At what biaxial strain in the (10-10) plane does the mean nearest-neighbour distance of Co4AgRh (P-6) come to 2.5140 Å, within 0.0020 Å? Calculations with MACE-MPA-0 in MACE answer this. The available settings are limited to 0, +1.5, +3 and +4.5 %.

The first calculation is done at +1.5 %. It comes out at 2.5294 Å. Too high so far. To see which way the value moves, we make a second run at +4.5 %, which gives 2.4920 Å. A linear estimate from the last two runs points to about +2.7 %. The nearest setting we can use is +3 %, and it gives 2.5134 Å. The result falls within the tolerance, so the search is finished after three runs.